To find which of 13 crystals that contain zinc has a formation energy of -0.42 eV/atom within 0.08 eV/atom, candidates are calculated one at a time with revPBE+D3 in SIESTA. The table below lists the volume per atom of every candidate, taken from earlier calculations.

```
candidate           volume per atom (Å³)
ZnBe2CdTe2Se2 (Cm)                  23.4
MgZnSi2O6 (R3)                       9.0
ZnBe2CdSe4 (Cm)                     20.6
Zn2CdTe3 (C222_1)                   31.0
Mg6ZnCdO8 (Cmmm)                    10.2
ZnBe2CdTe3Se (Cm)                   24.8
ZnBe2CdTeSe3 (Cm)                   22.1
ZnCd2Hg2S5 (Imm2)                   24.2
ZnBe2CdTe4 (Cm)                     26.4
Zn6Te2SeS3 (P31m)                   22.6
MgZn2Te2Se (P3m1)                   28.5
ZnSiO3 (R32)                         9.1
Mg6ZnCdS8 (Cmmm)                    18.1
```

Among crystals that contain zinc, a larger volume per atom has mostly gone with a higher formation energy in earlier results, and the search uses this as a guide.

First, ZnBe2CdTe4 is calculated. Its formation energy is -0.21 eV/atom. Too high, so ZnBe2CdTe3Se is tried next, with a smaller volume per atom of 24.8 Å³. Its result is -0.32 eV/atom. A straight line through the last two results puts the target at a volume per atom of about 23.3 Å³. Among the crystals left, ZnBe2CdTe2Se2 comes nearest, at 23.4 Å³, and gives -0.39 eV/atom. This is the crystal the search was looking for, found after three runs.